We want the volume per atom of Na4MgAu (I422) to be 30.26 Å³, give or take 0.09 Å³. The setting we change is the biaxial strain in the (110) plane. Each run is a MACE-MPA-0 calculation in MACE 0.3.16. Pick from -1.5, 0, +1.5 and +3 %. Those are the only settings we can run.

At 0 %, the first run gives 29.05 Å³.

With the value too low, we look to what we know: stretching a crystal usually gives it more volume. This points to +1.5 %, which gives 29.65 Å³.

A straight line through the last two points meets the target at roughly +3.0 %. So we try +3 % next. The result is 30.24 Å³.

The search ends here, after three runs, since this result meets the target within the tolerance.